**Selection of crystals that contain indium with a given shear modulus**

Which of 9 crystals that contain indium has a shear modulus of 34.83 GPa, within 0.70 GPa? The shear modulus is calculated with PET-OMAD-S in UPET, one candidate at a time.

For each candidate, the mean nearest-neighbour distance from earlier calculations is given in the table.

| candidate | structure | mean nearest-neighbour distance (Å) |
|---|---|---|
| Y2ScInN4 | R-3m | 2.339 |
| AlGaInP3 | P3m1 | 2.386 |
| AlIn2As2P | P3m1 | 2.505 |
| AlInSbAs | P3m1 | 2.560 |
| Ga2InAs3 | Imm2 | 2.480 |
| AlGa2In3P6 | C222 | 2.417 |
| Al2GaInSe6 | R3 | 2.548 |
| AlGa2In2SbAs4 | Cm | 2.505 |
| ZrHfIn2 | P2_1/m | 2.842 |

Since earlier results for crystals that contain indium mostly pair a larger mean nearest-neighbour distance with a lower shear modulus, the candidates are chosen accordingly.

For the first candidate, AlInSbAs, the shear modulus comes out as 24.96 GPa. The value is too low, so we turn to AlGa2In2SbAs4, whose mean nearest-neighbour distance is smaller at 2.505 Å. Its result is 28.68 GPa. A linear estimate from the last two results places the target near a mean nearest-neighbour distance of 2.414 Å. The closest remaining candidate is AlGa2In3P6, at 2.417 Å, with 34.37 GPa. With a result inside the tolerance, this is the crystal sought, found after three runs.